Finding the biaxial strain in the (001) plane that gives MnPS3 (C2/m) a chosen strain normal to the plane

We want the biaxial strain in the (001) plane at which MnPS3 (C2/m) has a strain normal to the plane of −0.62 %, with a tolerance of 0.06 %. Each run is a rev-vdW-DF2 calculation in VASP 6.6.1. Runs can be done at -1.6, -0.8, +0.8 and +1.6 %, and at no other setting.

The first run, at −1.6 %, gives 0.66 %. At this point the result is too high. It is known that a crystal that is stretched in a plane usually gets thinner across it. Applying this, the next setting is −0.8 %, and the run gives 0.32 %. A linear estimate from the last two runs puts the target near +1.41 %. We use the closest available setting, +1.6 %. It gives −0.60 %. The result meets the target of −0.62 % within the tolerance. The search stops here.